**Screening crystals with the Heusler structure that contain germanium by elastic constant C12**

Task: which of 8 crystals with the Heusler structure that contain germanium has an elastic constant C12 of 132.0 GPa, within 5.0 GPa? We calculate the elastic constant C12 with PBEsol in VASP 6.6.1, one candidate at a time.

Here is the mean nearest-neighbour distance for each candidate, taken from earlier calculations.

```json
[
  {"candidate": "Li2CdGe", "mean nearest-neighbour distance (Å)": 2.75},
  {"candidate": "Li2AgGe", "mean nearest-neighbour distance (Å)": 2.66},
  {"candidate": "LiCo2Ge", "mean nearest-neighbour distance (Å)": 2.39},
  {"candidate": "TaRuGe2", "mean nearest-neighbour distance (Å)": 2.69},
  {"candidate": "Ac2ZnGe", "mean nearest-neighbour distance (Å)": 3.32},
  {"candidate": "LiCu2Ge", "mean nearest-neighbour distance (Å)": 2.52},
  {"candidate": "RuWGe2", "mean nearest-neighbour distance (Å)": 2.65},
  {"candidate": "MnCo2Ge", "mean nearest-neighbour distance (Å)": 2.45}
]
```

We use a trend from earlier results. In crystals with the Heusler structure that contain germanium, a larger mean nearest-neighbour distance usually comes with a lower elastic constant C12. We start with MnCo2Ge. Its elastic constant C12 comes out as 183.4 GPa. The value is above the target. So the next crystal should have a larger mean nearest-neighbour distance. TaRuGe2 has 2.69 Å, and it gives 177.5 GPa. The result is too high. Next comes a crystal with a larger mean nearest-neighbour distance. We take Li2CdGe (2.75 Å) and get 41.8 GPa. After three runs, no crystal was found. The results point to a mean nearest-neighbour distance from 2.69 Å to 2.75 Å. None of the remaining candidates falls in this window. TaRuGe2 came closest, at 177.5 GPa.